Among 13 crystals of space group Imm2 that contain phosphorus, I searched for one with a shear modulus of 103 GPa, to within 2 GPa, calculating candidates one by one with PET-MAD-S 1.6 in UPET. The formation energy of each candidate is known from earlier calculations:

```
candidate,formation energy (eV/atom)
Ga5Sb3P2,-0.30
In5AsP4,-0.37
AlIn2As2P,-0.45
Al5As2P3,-0.68
In3As2P,-0.38
Ga3As2P,-0.46
Al3As2P,-0.65
Ga2BP3,-0.38
In3AsPN,-0.15
Al2Ga3Sb3P2,-0.32
AlGa4P5,-0.56
HfMoP2,-1.01
Al3In2As3P2,-0.53
```

For crystals of space group Imm2 that contain phosphorus, earlier results suggest that the shear modulus is mostly lower when the formation energy is higher. I pick the next candidate with this in mind. The first candidate is In5AsP4, and its shear modulus comes out as 29 GPa. Too low, so I move to a lower formation energy and pick HfMoP2 (−1.01 eV/atom). The result is 103 GPa. This is the crystal I was looking for.